Finding the biaxial strain in the (0001) plane that gives InSbTeSe2 (R3m) a chosen in-plane stress

At which biaxial strain in the (0001) plane does the in-plane stress of InSbTeSe2 (R3m) reach -0.7 GPa, within 0.1 GPa? We answer this with MACE-MPA-0+D3(BJ) calculations in MACE 0.3.16. The setting must come from the list -2, -1, +1 and +2 %, as these are the only values at which a run is possible.

A first calculation at +1 % returns 0.6 GPa.

The value so far is too high. Since more stretching needs more tensile stress, the next run moves to -2 %, which gives -1.5 GPa.

Drawing a straight line through the last two results, we expect the target at about -0.9 %. The nearest setting we can use is -1 %, which yields -0.7 GPa.

The result is close enough to the target of -0.7 GPa, so no further run is needed.